## Finding a crystal with a set density among crystals that contain arsenic

Which of these 11 crystals that contain arsenic has a density of 3.435 g/cm³, within 0.060 g/cm³? To answer that, the candidates were calculated one at a time with rVV10 in the unnamed code. For each candidate, the mean atomic mass is already known, as listed below.

```
candidate    structure  mean atomic mass (u)
ScPbAsI2         P-6m2                116.18
B2AsN             Imm2                 27.64
Ga2AsI              Cm                 85.32
AsPN2F4             Cm                 26.24
AsNF2           Cmc2_1                 31.73
Ga2AsI            P3m1                 85.32
ZnAlGaSiAs4        I-4                 61.23
PbAs2Te2S2        R-3m                 96.62
As2TeH4C        P2_1/c                 36.69
YPbAsI2          P-6m2                124.97
ZnAl2SiAs4       I-42m                 55.89
```

Among crystals that contain arsenic, a higher mean atomic mass has mostly gone with a higher density in earlier results. I used that to guide the choice.

I started with Ga2AsI (Cm), which gives 4.773 g/cm³.

That is too high, so the next candidate should have a lower mean atomic mass: B2AsN, with a mean atomic mass of 27.64 u. It gives 3.292 g/cm³.

The last two results, joined by a straight line, reach the target at a mean atomic mass near 33.21 u. AsNF2 is the nearest remaining candidate, at 31.73 u, and comes out at 3.475 g/cm³.

At 3.475 g/cm³, the result for AsNF2 is within the tolerance, and the search stops after three runs.